We determine the pressure for which the lattice parameter a of GeBiSbSe4 (I-4m2) equals 5.6649 Å within 0.0100 Å, and we do so by running LDA calculations in SIESTA. Only the settings 0, 2, 4 and 8 GPa are open to us for calculations.

The first run, at 0 GPa, gives 5.7439 Å. So far the result is too high. We know that pressure usually shortens the lattice parameters. This points to 2 GPa, which yields 5.6866 Å. Since the last step brings us closer without reaching the target, we go on to 4 GPa, which gives 5.6368 Å. The search ends here without a setting that works. Between 2 GPa and 4 GPa the result crosses 5.6649 Å, but both values fall outside the tolerance. Of the two, 2 GPa comes closest with 5.6866 Å. A straight line between them hits the target at roughly 2.9 GPa.